Our goal is an effective hole mass of 2.1 mₑ, within 0.1 mₑ, among 13 crystals that contain magnesium. We compute the effective hole mass of one candidate after another with LAK in VASP.

We already know the minimum direct gap of each candidate from previous calculations. The values are as follows.

| candidate | structure | minimum direct gap (eV) |
|---|---|---|
| La2MgO4 | I4/mmm | 3.08 |
| MgZnTe2 | R3m | 1.94 |
| MgSnO2 | P2_1/m | 2.98 |
| MgAl2O4 | R3m | 5.70 |
| MgO | P4_2/mnm | 4.27 |
| MgSe | rock salt | 3.90 |
| CsMgBr3 | P6_3/mmc | 5.09 |
| BaMgTe4 | P2_1/c | 1.64 |
| MgTi2O5 | Cmcm | 3.36 |
| MgZn2SeS2 | P3m1 | 2.56 |
| MgTe | wurtzite | 3.22 |
| MgZn3Te4 | Pmm2 | 1.99 |
| MgBrF | P6_3/mmc | 4.64 |

Earlier results on crystals that contain magnesium point to a trend: where the minimum direct gap is larger, the effective hole mass is mostly larger. This trend guides the choice.

We start with La2MgO4, whose effective hole mass comes out at 1.9 mₑ.

The value is too low. Next comes MgTi2O5, whose minimum direct gap of 3.36 eV is larger, and it gives 1.1 mₑ.

MgTi2O5 goes the wrong way. The rule of thumb fails here, and other factors besides the minimum direct gap matter. We need a higher value, so we choose CsMgBr3, with a larger minimum direct gap of 5.09 eV. Its result is 1.4 mₑ.

That is too low, so we turn to a crystal with a larger minimum direct gap: MgAl2O4, with 5.70 eV. It gives 2.1 mₑ.

That value matches the target, 2.1 mₑ, and the search ends after four runs.